For MgHfFe2Pt2 (Imm2), the biaxial strain in the (001) plane is varied until the mean nearest-neighbour distance is 2.6039 Å within 0.0006 Å. All runs use MACE-MPA-0 in MACE. Runs are possible only at the following settings: -1, 0, +1 and +2 %.

Starting at -1 % gives 2.5961 Å. The value so far is too low. Since stretching a crystal usually moves its atoms apart, the next run uses +1 %, which gives 2.6077 Å. The last two runs, joined by a straight line, put the target at about +0.3 %. The run at 0 %, nearest available, gives 2.6042 Å. That is close enough to the target, so the search stops here.